# Search among crystals of space group I4/mmm for a target density

Which of 11 crystals of space group I4/mmm has a density of 1.431 g/cm³, within 0.300 g/cm³? The density is calculated with BLYP in VASP, one candidate at a time. Known values of the mean atomic mass for the candidates are as follows.

| candidate | mean atomic mass (u) |
|---|---|
| H | 1.0 |
| SiO2 | 20.0 |
| Rb3Ba | 98.4 |
| TlF | 111.7 |
| CuO | 39.8 |
| Sc | 45.0 |
| Ta3Cu | 151.6 |
| Cu3O2 | 44.5 |
| BaO2 | 56.4 |
| WSi2 | 80.0 |
| I | 126.9 |

The choice is guided by earlier results for crystals of space group I4/mmm: in these, a higher mean atomic mass mostly accompanies a higher density.

First, Cu3O2 is calculated, giving 5.705 g/cm³. Since the result is too high, H is chosen next for its lower mean atomic mass of 1.0 u. The result is 0.106 g/cm³. From a straight line through the last two points, a mean atomic mass of about 11.3 u is expected to meet the target. SiO2 comes closest at 20.0 u and gives 1.845 g/cm³. Status: no match. Wanted mean atomic mass: between 1.0 u and 20.0 u, as inferred from the results so far and the search rule. Untried candidates in that range: none. Closest result: SiO2, 1.845 g/cm³.